**Selecting a crystal with a target effective electron mass from crystals that contain nitrogen**

We searched 14 crystals that contain nitrogen for a crystal whose effective electron mass equals 0.421 mₑ to within 0.040 mₑ, calculating one candidate at a time with PBEsol in VASP 6.6.1.

Earlier calculations had given the minimum direct gap of every candidate. These values are collected in the following table.

| candidate | minimum direct gap (eV) |
|---|---|
| AlNO4 (P6_3mc) | 4.6 |
| Y2ScAlN4 (Cmmm) | 0.3 |
| BaSi6N8 (Imm2) | 3.6 |
| B4P3N (P-43m) | 0.4 |
| Mg2AsN3 (Cmc2_1) | 2.7 |
| CdN2 (I4/mmm) | 3.3 |
| YScN2 (P3m1) | 1.9 |
| Al4As3N (I-42m) | 0.7 |
| YAl2GaN4 (Pm) | 2.7 |
| Y5Ga2N7 (R3m) | 1.2 |
| YSc2InN4 (R3m) | 1.5 |
| GaAlN2 (Pca2_1) | 3.0 |
| Hf3N4 (Fd-3m) | 1.0 |
| Li4PC2N3 (Amm2) | 2.1 |

For crystals that contain nitrogen, previous results indicated that a larger minimum direct gap was mostly accompanied by a larger effective electron mass. This trend was used to choose the next candidate.

Starting with Al4As3N, we obtained 0.167 mₑ. The value was below the target. A crystal with a larger minimum direct gap, Y5Ga2N7 at 1.2 eV, was calculated next and yielded 0.183 mₑ. The next candidate, YSc2InN4, was chosen for its larger minimum direct gap of 1.5 eV, because the previous value was too low. It gave 0.399 mₑ. This crystal was therefore the one sought, and the search ended.